At which pressure does the volume per atom of CaSn2PbO6 (Pmm2) reach 12.94 Å³, within 0.05 Å³? Calculations with PET-MAD-S 1.6 in UPET 0.3.1 answer this. The available settings are 0, 3, 6 and 12 GPa. No others can be used.

The search begins at 0 GPa, with a result of 13.47 Å³.

The value so far is too high. It is known that pressure lowers the volume per atom. The next run therefore used 6 GPa and gave 12.95 Å³.

This meets the target of 12.94 Å³ within the tolerance. The search ends after two runs.